# Looking through crystals of space group I4_1md for a given formation energy

The question is which of 10 crystals of space group I4_1md has a formation energy of -0.461 eV/atom, within 0.100 eV/atom. I calculated the formation energy for one candidate at a time, with PBEsol in GPAW.

From earlier calculations we have the volume per atom for each candidate:

```
candidate  volume per atom (Å³)
ScTaO4                    11.81
CeAlSn                    24.86
CeAlSi                    20.88
YRhAs                     19.49
NbAs                      17.13
Al2TeS2                   24.90
HfTiO4                    11.47
WP                        14.32
CeAlGe                    21.58
GeSnO4                    10.81
```

I went by a trend seen in earlier results for crystals of space group I4_1md. Those with a larger volume per atom mostly have a higher formation energy.

The first candidate is GeSnO4. Its formation energy comes out as -1.721 eV/atom. That is too low. So the next candidate has a larger volume per atom: NbAs, at 17.13 Å³. It gives -0.754 eV/atom. A straight line through the last two results puts the target at a volume per atom of about 19.04 Å³. YRhAs comes nearest among those left, at 19.49 Å³. It gives -1.104 eV/atom. YRhAs took the result further from the target. That shows the volume per atom is only a rough guide. Since the result is too low, we turn to a larger volume per atom and take CeAlGe (21.58 Å³). It gives -0.577 eV/atom. Too low, so I picked CeAlSn, whose volume per atom is larger at 24.86 Å³. Its result is -0.419 eV/atom. That matches the target of -0.461 eV/atom. The search ends with this crystal, after five runs.